One of 11 crystals that contain zirconium is to be found whose maximum zone-centre phonon frequency without LO shift is 804.10 cm⁻¹, to within 20.00 cm⁻¹. MACE-MPA-0 calculations in MACE 0.3.16 treat one candidate at a time.

Each candidate's mean atomic mass, known in advance, is given below.

```json
[
  {"candidate": "Zr2HfNbO8", "structure": "I-4", "mean atomic mass (u)": 48.49},
  {"candidate": "ZrNbO4", "structure": "P-4m2", "mean atomic mass (u)": 41.35},
  {"candidate": "ZrNbGe2O8", "structure": "I-4m2", "mean atomic mass (u)": 38.12},
  {"candidate": "ZrHfGe2O6", "structure": "P4/mmm", "mean atomic mass (u)": 51.10},
  {"candidate": "Zr2Ti2Si3Ge", "structure": "Pm", "mean atomic mass (u)": 54.38},
  {"candidate": "Sr2ZrHfO6", "structure": "P2_1/c", "mean atomic mass (u)": 54.09},
  {"candidate": "ZrSiSn2O8", "structure": "C2/m", "mean atomic mass (u)": 40.39},
  {"candidate": "BaSrZr2O6", "structure": "P4/mmm", "mean atomic mass (u)": 50.34},
  {"candidate": "ZrRu2N3", "structure": "Immm", "mean atomic mass (u)": 55.90},
  {"candidate": "Ba2SrZrTi2O9", "structure": "Cmmm", "mean atomic mass (u)": 46.22},
  {"candidate": "Sr2ZrRuO6", "structure": "C2/m", "mean atomic mass (u)": 46.35}
]
```

For crystals that contain zirconium, a higher mean atomic mass has mostly gone with a lower maximum zone-centre phonon frequency without LO shift in earlier results, and the choice follows this.

The first candidate is BaSrZr2O6. Its maximum zone-centre phonon frequency without LO shift comes out as 751.43 cm⁻¹.

Since the value is too low, the next candidate has a lower mean atomic mass: Zr2HfNbO8, with 48.49 u. Result: 651.02 cm⁻¹.

Zr2HfNbO8 does not follow the guide, as its result moved away from the target. So more than mean atomic mass matters, and the search continues. To raise the result, the next crystal has a lower mean atomic mass: ZrNbO4, 41.35 u, giving 565.99 cm⁻¹.

ZrNbO4 moved the result away from the target, against the rule of thumb. So mean atomic mass is not all that counts. The search continues. Since the value is too low, the next candidate has a lower mean atomic mass: ZrNbGe2O8, with 38.12 u. Result: 819.93 cm⁻¹.

The search is over: this is the crystal sought. Total: four runs.